For Al2SeS (P-6m2), the pressure is sought that gives a mean nearest-neighbour distance of 2.3486 Å, with a tolerance of 0.0020 Å. All runs use SevenNet-l3i5+D3(BJ) in SevenNet 0.13.0. The available settings are limited to 0, 1, 2 and 4 GPa, and each run uses one of these.

Starting at 0 GPa, the calculation yields 2.3847 Å. The current result is too high. It is known that pressure usually brings the atoms closer together, so the search moves to 1 GPa, where the value is 2.3742 Å. Drawing a straight line through the two latest results puts the target near 3.4 GPa, so the next run is at 4 GPa. It gives 2.3476 Å. With this result inside the tolerance, the search is concluded.